### Searching crystals of space group R3 for a wanted minimum direct gap

Among 11 crystals of space group R3, which one reaches a minimum direct gap of 3.849 eV, to within 0.100 eV? Candidates are calculated one by one with PBE in GPAW. The formation energy of each candidate is known from earlier calculations and is listed below.

\begin{tabular}{lr}
\hline
candidate & formation energy (eV/atom) \\
\hline
LaAl2BiO6 & -2.6365 \\
CsTlPb2F6 & -2.2934 \\
LaY3O6 & -3.4988 \\
In3BiO6 & -1.4189 \\
ScAlBi2O6 & -2.1834 \\
HfSi5C6 & -0.1437 \\
LaSc2AlO6 & -3.2499 \\
Zr3Sn3N8 & -0.4953 \\
MgHfZnSiO6 & -2.5466 \\
Ag5AuCl6 & -0.3790 \\
Al2GaInS6 & -0.7651 \\
\hline
\end{tabular}

The choice is guided by earlier results for crystals of space group R3. In these, crystals with a higher formation energy mostly have a smaller minimum direct gap.

I start with MgHfZnSiO6, which gives 4.054 eV. The result is above the target. I turn to a crystal with a higher formation energy, CsTlPb2F6 (-2.2934 eV/atom), which gives 3.911 eV. The search is complete after two runs, since this crystal is the one that was looked for.